Using LAMMPS with rigid-ion Morse, we search for the strain along [0001] under uniaxial stress at which the mean nearest-neighbour distance of MnGeO3 (R-3) comes to 1.8944 Å within 0.0004 Å. We can run calculations at -3.6, -2.4, -1.2 and 0 %, and at no other settings.

The first run, at 0 %, gives 1.8998 Å. So far the value is too high. Since stretching a crystal usually moves its atoms apart, the next run moves to the side that this points to, with -2.4 %, and gives 1.8943 Å.

The result falls within the tolerance, which completes the search in two runs. By interpolation between the runs, 1.8944 Å itself corresponds to about -2.36 %.